For AlOs (CsCl type), the mean nearest-neighbour distance depends on the share of Os replaced by Co. The search seeks a mean nearest-neighbour distance of 2.598 Å, within 0.007 Å. The calculations use VASP with PBEsol. The possible settings are 0, 25, 50, 75 and 100 %. Values between them were not calculated.

At 50 %, the first result is 2.535 Å. This is too low. One run does not show which way to go. A second run is made at 100 %. It gives 2.444 Å.

By a linear estimate, the target lies at about 15 %. The run is made at 25 %, the nearest possible setting. It yields 2.568 Å. A straight line through the last two runs reaches the target at about 7 %. The nearest available setting is 0 %. It gives 2.594 Å. This is within the tolerance, and the search ended.